A target density among crystals that contain chlorine

Which of 12 crystals that contain chlorine has a density of 4.56 g/cm³, to within 0.10 g/cm³? The density is calculated with PBE+D3(BJ) in CP2K, one candidate at a time.

Below are the candidates and their already known mean atomic mass.

| candidate | structure | mean atomic mass (u) |
|---|---|---|
| Cd2SbCl | R3m | 95.5 |
| Cs2Pb2I3Cl3 | P-4m2 | 116.7 |
| CuCl | CsCl type | 49.5 |
| BaClF | P4/nmm | 63.9 |
| CsPbBr2Cl | P4/mmm | 107.1 |
| NaInCl4 | R-3m | 46.6 |
| LiCl | rock salt | 21.2 |
| RbCl | CsCl type | 60.5 |
| As2P5Cl3 | Cm | 41.1 |
| CuCl | P4_2/ncm | 49.5 |
| Sn2NClF4 | Pmmm | 45.4 |
| Na2ClF | P4/mmm | 25.1 |

For crystals that contain chlorine, earlier results link a higher mean atomic mass with a higher density in most cases. That trend steers the choice of candidate.

LiCl is calculated first and gives 2.21 g/cm³. Below the target, so the search moves to a higher mean atomic mass. Cd2SbCl, with 95.5 u, gives 4.78 g/cm³. Too high. The next candidate should have a lower mean atomic mass, so BaClF (63.9 u) is tried. It gives 4.52 g/cm³. This crystal is the one sought. The search is complete after three runs.